Among 10 crystals that contain magnesium, the aim is to find a crystal with a density of states near the Fermi level of 0.270 states/eV per atom, within 0.030 states/eV per atom. Each candidate is calculated in turn, using rSCAN in GPAW 26.7.0.

The following table gives the mean nearest-neighbour distance of the candidates, taken from calculations made earlier.

```
candidate          mean nearest-neighbour distance (Å)
Mg2CuGe (F-43m)                                 2.8085
LaMg3 (Fm-3m)                                   3.2491
SrMg3 (Fm-3m)                                   3.3321
YMg (CsCl type)                                 3.3009
Mg2Cu2AsP (P-6m2)                               2.4969
Mg2AuGe (F-43m)                                 2.8937
Mg2AgGe (F-43m)                                 2.9152
CaMg3 (Fm-3m)                                   3.2355
LaMg (CsCl type)                                3.4483
YMg3 (Fm-3m)                                    3.1654
```

In earlier results for crystals that contain magnesium, crystals whose mean nearest-neighbour distance is larger mostly have a density of states near the Fermi level that is higher, which serves as a guide for the selection.

For Mg2AgGe, the first crystal calculated, the density of states near the Fermi level is 0.451 states/eV per atom. This is too high, so the next candidate should have a smaller mean nearest-neighbour distance. The choice is Mg2CuGe, whose mean nearest-neighbour distance is 2.8085 Å, and it gives 0.405 states/eV per atom. With the last result too high, Mg2Cu2AsP is chosen next for its smaller mean nearest-neighbour distance of 2.4969 Å. Its calculation gives 0.078 states/eV per atom. With the results in hand, the search comes to an end without a crystal that fits. Both the guiding rule and the values so far indicate a mean nearest-neighbour distance between 2.4969 Å and 2.8085 Å for the wanted crystal, but the untried candidates all fall outside that range. The best approach to 0.270 states/eV per atom was Mg2CuGe's, at 0.405 states/eV per atom.